The aim is to find the biaxial strain in the (001) plane at which the volume per atom of CaSiO3 (cubic perovskite) reaches 9.101 Å³, to within 0.010 Å³. Calculations with AM05 in Quantum ESPRESSO are used for this. The choice of setting is confined to -2.25, -1.5, -0.75 and 0 %.

Starting at 0 % gives 9.179 Å³. With the result too high and given that stretching a crystal usually gives it more volume, the search moves to −1.5 %: 9.022 Å³.

From the last two runs, a linear estimate places the target at roughly −0.75 %. The run at −0.75 %, the nearest setting, yields 9.100 Å³. This is within the tolerance, so the search ends.